Which of 10 crystals of four elements has a band gap of 2.9 eV, within 0.1 eV? To find out, I calculated the band gap with PBEsol in the unnamed code for one candidate after another. From earlier calculations I already have the formation energy of every candidate. They are listed here:

| candidate | structure | formation energy (eV/atom) |
|---|---|---|
| Mg2Cd2SeS3 | Cm | -0.99 |
| Hf2SiSnO8 | Cmm2 | -2.78 |
| Ta2WCN2 | P-6m2 | -0.76 |
| ZrTiW2N2 | Amm2 | -0.79 |
| NiCuPd2Sn4 | C2/m | -0.37 |
| Zn2GaNO2 | Cmc2_1 | -1.17 |
| Ba2SbPO6 | Fm-3m | -2.22 |
| La2ScAlO6 | P2_1/c | -3.49 |
| PdPtSiGe | Pm | -0.61 |
| Si3Ge2PbC6 | P31m | 0.31 |

Earlier results show that, among crystals of four elements, a higher formation energy mostly goes with a smaller band gap. This guided which candidate I tried next. First I calculated Si3Ge2PbC6 and got 1.7 eV. That is too low, so I moved to a crystal with a lower formation energy: Ta2WCN2, at -0.76 eV/atom. It gave 0.0 eV. Against the rule of thumb, Ta2WCN2 took the value further from the target. The formation energy evidently does not decide everything, but I continued the search. To bring the value up, I turned to a crystal with a lower formation energy. That was La2ScAlO6, at -3.49 eV/atom, which gave 4.3 eV. From a linear estimate through the last two results, the target lies near a formation energy of -2.60 eV/atom. The closest remaining candidate is Hf2SiSnO8, at -2.78 eV/atom. It gave 2.9 eV. That matches the target of 2.9 eV within the tolerance, which makes this crystal the one sought. The search took four runs.